The task is to pick out, from 12 crystals of two elements, one with a minimum direct gap of 2.40 eV within 0.20 eV. The candidates are calculated singly with GLLB-SC in GPAW 26.7.0. The crystal structures were relaxed beforehand with HSE06+D3. For guidance we have the mean atomic mass of all candidates, as follows:

| candidate | structure | mean atomic mass (u) |
|---|---|---|
| SnS2 | CdI2 type | 60.94 |
| MoS2 | P6_3/mmc | 53.36 |
| InSe | P6_3/mmc | 96.90 |
| Te2C | P4_2/mnm | 89.07 |
| MoSe2 | R3m | 84.63 |
| HfS3 | P2_1/m | 68.67 |
| CO2 | rutile | 14.67 |
| TiS3 | P2_1/m | 36.01 |
| Se2C | rutile | 56.65 |
| AsCl3 | R-3 | 45.32 |
| Se2C | P4_2/mnm | 56.65 |
| CS2 | P4_2/mnm | 25.38 |

Previous calculations on crystals of two elements show a pattern: where the mean atomic mass is higher, the minimum direct gap is mostly smaller. This steers our choice.

The search opens with CO2. Its minimum direct gap is 11.62 eV.

To bring the value down to the target, we chose a crystal with a higher mean atomic mass, namely InSe at 96.90 u. The result is 1.16 eV.

The straight line through the last two results reaches the target at a mean atomic mass of about 87.15 u, so Te2C, with 89.07 u, is next. It comes out at 2.36 eV.

So this is the crystal we were looking for, and the search ends after three runs.